Searching among crystals that contain carbon for a chosen longitudinal speed of sound

Calculations with PET-OMAD-S in UPET are made one candidate at a time, to find which of 12 crystals that contain carbon has a longitudinal speed of sound of 7.0 km/s, within 0.1 km/s. For every candidate, the mean atomic mass is known in advance, as follows.

\begin{tabular}{lrr}
\hline
candidate & structure & mean atomic mass (u) \\
\hline
Ta2Nb3VC6 & C2/m & 63.64 \\
VWC & Pmn2\_1 & 82.26 \\
Hf2CN & P4/mmm & 95.75 \\
ZrHf2C2N & I4mm & 81.04 \\
TaNbVC3 & I4mm & 60.14 \\
Zr3Hf2C2N3 & Immm & 69.67 \\
Hf3CN2 & I4/mmm & 95.92 \\
Zn2P3C2N & Cc & 32.71 \\
TaNb2C3 & P-3m1 & 67.13 \\
V2AlC & R-3m & 35.22 \\
TiTa2C3 & Immm & 74.30 \\
Si3SnC4 & P-43m & 31.38 \\
\hline
\end{tabular}

A useful pattern holds for crystals that contain carbon in earlier results: a higher mean atomic mass mostly comes with a lower longitudinal speed of sound.

First up is VWC, with a result of 6.2 km/s. To bring the value up, a crystal with a lower mean atomic mass is chosen: TaNb2C3, at 67.13 u. It gives 6.8 km/s. A straight line through the last two results puts the target at a mean atomic mass of about 62.09 u. Of the candidates left, Ta2Nb3VC6 comes nearest (63.64 u), and it gives 7.0 km/s. That matches the target of 7.0 km/s, so this crystal is the one sought.